We wanted to find the biaxial strain in the (11-20) plane at which Ba3SrTa2O9 (P-3m1) had a density of 7.014 g/cm³, give or take 0.020 g/cm³. For that we ran AM05 in SIESTA 5.4.2. Only the settings -2, -1, 0, +1 and +2 % are admissible for the calculations.

To begin with we ran at −1 %, and the result was 7.257 g/cm³. Since stretching a crystal usually lowers its density, and our value was too high, we went to 0 % next. It came out at 7.160 g/cm³. That step went the right way but not far enough, so we went further, to +1 %. It gave 7.065 g/cm³. Going by a straight line through the two latest results, the target sat at roughly +1.5 %. The closest setting on offer was +2 %, which came out at 6.967 g/cm³. So the search ended without a setting that hit 7.014 g/cm³. The results for +1 % and +2 % sat on either side of it, and no setting lay between those two. Neither was within the tolerance. The nearer was +2 %, giving 6.967 g/cm³. By linear interpolation the target would have been reached at about +1.5 %.